Find one of 9 films with (100) faces whose electron affinity is 3.42 eV, within 0.06 eV. You compute the candidates one after another using PBEsol in VASP 6.6.1.

For each candidate we already know the band gap from previous calculations, as the table shows.

| candidate | crystal structure | film | band gap (eV) |
|---|---|---|---|
| Ga3Sb2P(100) | Imm2 | 8.3 Å | 0.738 |
| Ga3In2Sb5(100) | Imm2 | 4.4 Å | 0.974 |
| Mg2Si2SeO5(100) | – | 12 Å, Se at the surface | 0.680 |
| CdCu2SiTe4(100) | I-42m | 15.2 Å | 0.613 |
| Si3GeC2(100) | Imm2 | 6.2 Å | 0.393 |
| Al5As3P2(100) | Imm2 | 5.9 Å | 0.234 |
| LaAgSO(100) | P4/nmm | 4.0 Å | 1.408 |
| Mg3H2Cl4(100) | – | 7 Å, Cl at the surface | 4.399 |
| ZrTiO4(100) | Pmn2_1 | 3.9 Å | 4.216 |

The choice follows a trend from earlier results for films with (100) faces. Where the band gap is larger, the electron affinity is mostly smaller. First you compute Ga3In2Sb5(100) and get 3.87 eV. The result lies above the target. You move to a larger band gap and pick LaAgSO(100) (1.408 eV), which yields 3.41 eV. The value is close enough to 3.42 eV, so this crystal is the answer.